# Searching among crystals of space group C222 for a crystal with a target minimum direct gap

The minimum direct gap is to be calculated with r2SCAN in VASP 6.6.1, one crystal at a time, until one of 11 crystals of space group C222 is found with a value of 3.94 eV, within 0.20 eV. The following values of volume per atom come from earlier calculations on the candidates.

| candidate | volume per atom (Å³) |
|---|---|
| Ti2SnO6 | 20.93 |
| Zr2GeO6 | 22.47 |
| ZnCd3HgTe4Se | 32.56 |
| ZrHf2GeO8 | 13.08 |
| Mg3Te2Se | 27.64 |
| Cd6Te4SeS | 32.37 |
| Zr3HfO8 | 14.24 |
| Mg2ZnCd3Te6 | 33.54 |
| ZrHfSi2Se8 | 26.43 |
| ZnCd3PbTe4Se | 34.72 |
| Zr2HfSnO8 | 14.11 |

The choice of candidates is guided by a trend seen in earlier results for crystals of space group C222: where the volume per atom is larger, the minimum direct gap is mostly smaller.

1. The first candidate is Zr2HfSnO8, with a minimum direct gap of 4.71 eV.
2. Since the value is too high, the next crystal should have a larger volume per atom. The choice is Zr3HfO8, at 14.24 Å³, and it yields 4.59 eV.
3. The result lies above the target, which points to a larger volume per atom. The next candidate is Ti2SnO6, with 20.93 Å³, and it gives 4.08 eV.

This value satisfies the tolerance, and the search among the crystals stops with this one.